Calculations with PBEsol in VASP 6.6.1, made for one candidate at a time, are used to identify which of 13 crystals that contain yttrium has an effective electron mass of 0.879 mₑ, within 0.050 mₑ. Each candidate's minimum direct gap, from earlier calculations, appears in the table below.

| candidate | structure | minimum direct gap (eV) |
|---|---|---|
| Y3Au3Sb4 | I-43d | 0.8 |
| Y2Tl2S3O | Pm | 1.8 |
| YInO3 | R32 | 2.8 |
| Y7GaN8 | P-6m2 | 1.1 |
| Y2SiSnO7 | Cm | 3.8 |
| YSc2B3N6 | C2 | 2.3 |
| YNbO4 | P-42_1m | 2.7 |
| Y3CF5 | P-62m | 1.3 |
| LaYNb2O8 | P2 | 3.6 |
| YTaO4 | P2_1 | 3.3 |
| YSc2Al2N5 | C2/m | 1.1 |
| Ba3Y2O6 | I4/mmm | 2.5 |
| YInN2 | Cm | 1.3 |

For crystals that contain yttrium, earlier results indicate that the effective electron mass is mostly larger where the minimum direct gap is larger. This trend guides the choice. First in line is YTaO4. Its calculated effective electron mass is 1.387 mₑ. A smaller minimum direct gap is needed after this high result, and YSc2B3N6, at 2.3 eV, is calculated next, giving 0.844 mₑ. Since its value falls within the tolerance, this crystal is the one sought.